Task: find the pressure at which the mean nearest-neighbour distance of NaCrSe2 (C2/m) reaches 2.63 Å, within 0.01 Å. Each trial is a PBE calculation in Quantum ESPRESSO 7.5. The settings that can be run are 0, 1, 2 and 3 GPa, and nothing in between.

The first run, at 0 GPa, gives 2.68 Å. So far the result is too high, and it is known that pressure usually brings the atoms closer together. The search therefore continues with 1 GPa and obtains 2.66 Å. The last step went the right way but not far enough, so the next run is at 2 GPa. It gives 2.65 Å. Since the last step did not go far enough, we continue to 3 GPa and get 2.63 Å. The target of 2.63 Å is now met within the tolerance, and the search is complete.